### The biaxial strain in the (0001) plane at which Si2Ge5Sn (R3m) attains a specified volume per atom

The volume per atom of Si2Ge5Sn (R3m) is to be brought to 25.139 Å³, within 0.050 Å³, by adjusting the biaxial strain in the (0001) plane. All runs use GFN1-xTB in tblite. Calculations are available only at the following settings: -1.5, -0.75, 0, +0.75 and +1.5 %.

A first calculation is made at −1.5 %, with the result 24.164 Å³. At this stage the result is too low. It is known that stretching a crystal usually gives it more volume. The search therefore moves to 0 %, where the value is 24.634 Å³.

On a linear estimate from the last two runs, about +1.61 % is required. The run at +1.5 %, closest to this, gives 25.134 Å³. This lies within the tolerance, and the search ends here.